**Tuning the mean nearest-neighbour distance of Si (diamond) by pressure**

Runs with PBEsol in Quantum ESPRESSO are used to find the pressure at which Si (diamond) reaches a mean nearest-neighbour distance of 2.328 Å. A deviation of up to 0.001 Å is accepted. The settings available for runs are 0, 1, 2 and 3 GPa, and no others.

First run: at 0 GPa, the value is 2.352 Å.

The value so far is too high. We know that pressure usually brings the atoms closer together. This points to 1 GPa as the next setting. It gives 2.344 Å.

Drawing a straight line through the last two results gives about 3.0 GPa. The nearest setting we can use is 3 GPa. There the value is 2.328 Å.

This result meets the target. The search stops after three runs.